Question: at which thickness of a film with (101) faces does the mean nearest-neighbour distance of CuO (P4_2/mmc) reach 1.897 Å, within 0.002 Å? Calculations with SevenNet-0 in SevenNet answer it. Runs are possible only at 7.6, 10.1, 12.6 and 15.1 Å.

At 12.6 Å, the first result is 1.907 Å. The value is too high. To learn which way it moves, we run at 15.1 Å as well and obtain 1.914 Å.

The value moved away from the target. We turn around and try 10.1 Å, which gives 1.897 Å. The result is close enough to the target of 1.897 Å. The search stops here.